### Strain along [010] under uniaxial stress and the volume per atom of TiSiO4 (P2)

Calculations with SevenNet-l3i5+D3(BJ) in SevenNet 0.13.0 were run to find the strain along [010] under uniaxial stress that brings the volume per atom of TiSiO4 (P2) to 15.12 Å³, within 0.02 Å³. At present, runs can be set up at -1.6, -0.8, 0, +0.8 and +1.6 % only.

At +0.8 %, the first run gives 15.38 Å³. It is known that stretching a crystal usually gives it more volume. As the current value is too high, the next setting is 0 %, and it gives 15.29 Å³. According to a straight line through the last two runs, about −1.51 % should meet the target. The run at −1.6 %, the closest setting, gives 15.11 Å³. Since the result falls within the tolerance of the target, the search ends.